This search looked for the biaxial strain in the (0001) plane at which NaPd2 (P6_3/mmc) had a density of 7.47 g/cm³, within 0.02 g/cm³. All runs used PET-MAD-S 1.6 in UPET. Runs were limited to -2.4, -1.2, 0, +1.2 and +2.4 %, and the answer was sought among these settings only.

The first run, at 0 %, gave 7.35 g/cm³.

So far the value had been too low. It is established that stretching a crystal usually lowers its density, so -1.2 % was chosen for the next run, and it gave 7.47 g/cm³. The value fell within the tolerance around the target of 7.47 g/cm³, which ended the search.